Locating a specified effective electron mass among crystals that contain calcium

Candidates: 12 crystals that contain calcium. The effective electron mass of each is calculated in turn with PBE in the unnamed plane-wave code until one reaches 0.71 mₑ within 0.02 mₑ.

For each candidate, band gap is already available from earlier calculations:

| candidate | structure | band gap (eV) |
|---|---|---|
| Ca2TaBiO6 | I4/m | 2.5 |
| Ca2ZrSnO6 | I4/m | 4.0 |
| Ca4BiAsO | I4mm | 1.1 |
| BaCaSn2O6 | P4/mmm | 0.9 |
| BaCaHfSnO6 | I-4 | 3.8 |
| CaSO4 | F-43m | 5.0 |
| CaMnS2 | I4_1/amd | 0.9 |
| Sr2CaCl6 | I4/mmm | 4.1 |
| CaMgGe | half-Heusler | 0.7 |
| CsCa2Nb3O10 | P4/mmm | 1.6 |
| Ca2Al7GaO14 | P1 | 3.8 |
| RbCa2AsSe | I-4m2 | 0.3 |

The choice of candidate follows a trend seen in earlier results for crystals that contain calcium. There, a larger band gap mostly comes with a larger effective electron mass. Starting with RbCa2AsSe, the calculated effective electron mass is 0.26 mₑ. To raise the value, a crystal with a larger band gap is taken: CaSO4, at 5.0 eV. Its result is 0.70 mₑ. This crystal satisfies the requirement, so no further candidates are checked. Total: two runs.